# Finding a suitable maximum zone-centre phonon frequency without LO shift among crystals of space group P-3m1 that contain sulfur

Among 13 crystals of space group P-3m1 that contain sulfur, we look for one with a maximum zone-centre phonon frequency without LO shift of 217 cm⁻¹, within 5 cm⁻¹. The maximum zone-centre phonon frequency without LO shift is calculated with PBE+D3(BJ) using the unnamed plane-wave code, for one candidate after another. We begin with what is already known. Earlier calculations provide the mean nearest-neighbour distance for every candidate, and these values are collected here.

\begin{tabular}{lr}
\hline
candidate & mean nearest-neighbour distance (Å) \\
\hline
Sc2SeS2 & 2.451 \\
W2Se3S & 2.493 \\
Bi2SeS2 & 2.692 \\
Sn3Se2S4 & 2.632 \\
Hf3Se2S4 & 2.584 \\
Pt2SnS6 & 2.455 \\
In2SeS & 2.597 \\
HfSeS & 2.605 \\
TiSnS4 & 2.498 \\
PtPbS4 & 2.545 \\
VSn2S6 & 2.509 \\
Ge3Se2S4 & 2.468 \\
Ga2SeS & 2.408 \\
\hline
\end{tabular}

Among crystals of space group P-3m1 that contain sulfur, earlier results show a general pattern: where the mean nearest-neighbour distance is larger, the maximum zone-centre phonon frequency without LO shift is mostly lower. This helps guide the search.

We begin with Ge3Se2S4. Its maximum zone-centre phonon frequency without LO shift comes out as 388 cm⁻¹.

This is above the target. A larger mean nearest-neighbour distance should help. Bi2SeS2 has a mean nearest-neighbour distance of 2.692 Å, and its result is 215 cm⁻¹.

This crystal therefore meets the target, and the search stops after two runs.